Goal of this search: a melting point of 1330.4 K for Zr2Ni (I4/mcm), with a tolerance of 5.0 K. The setting varied is pressure. Calculations use PBEsol in VASP 6.6.1. A machine-learned potential gave a first melting point, which was then corrected to PBEsol. For this search, the available settings are 0, 2, 4 and 6 GPa. Values in between cannot be calculated.

We start at 0 GPa. The result is 1293.3 K. The first run used the setting at one end of the range. Its result was too low. Only settings on one side remain, so 2 GPa comes next. It gives 1330.5 K. This is within the tolerance. The search ends.